# Target density for Ba2MgIrO6 (Fm-3m), varying the pressure

Target: a density of 8.112 g/cm³ for Ba2MgIrO6 (Fm-3m), within 0.050 g/cm³, to be reached by adjusting the pressure. Runs use PBE in VASP. The settings open to us are limited to 0, 5, 10 and 20 GPa.

First run at 10 GPa gives 7.662 g/cm³.

Pressure raises the density. With the current value too low, that points to 20 GPa, which gives 8.090 g/cm³.

The search ends with this run, as the result lies within the tolerance.